To identify a crystal with a volume per atom of 10.5 Å³ (tolerance 1.0 Å³) among 8 crystals of space group R-3m, PBE calculations were run in VASP 6.6.1 for one candidate at a time. Known values of the mean atomic mass for all candidates were as follows.

| candidate | mean atomic mass (u) |
|---|---|
| ZnGeO2 | 43 |
| Be3CdS2 | 34 |
| B2P | 18 |
| SiC3 | 16 |
| PtTe | 161 |
| Ba2TeS | 109 |
| Sn5As | 111 |
| RbNa3Te2 | 68 |

Among crystals of space group R-3m, earlier results showed that the volume per atom was mostly larger where the mean atomic mass was higher, and candidates were chosen accordingly.

The first candidate was PtTe, for which the volume per atom came out as 23.8 Å³. The next candidate, Ba2TeS, was chosen for its lower mean atomic mass of 109 u, because the previous value was too high. It gave 38.8 Å³. With Ba2TeS, the value departed from the target, contrary to the guide. Since the mean atomic mass was evidently not the only influence, more candidates were tried. Since the value exceeded the target, the next candidate had a lower mean atomic mass. This was SiC3 (16 u), which gave 11.4 Å³. The search was concluded with SiC3, which yielded 11.4 Å³ after three runs.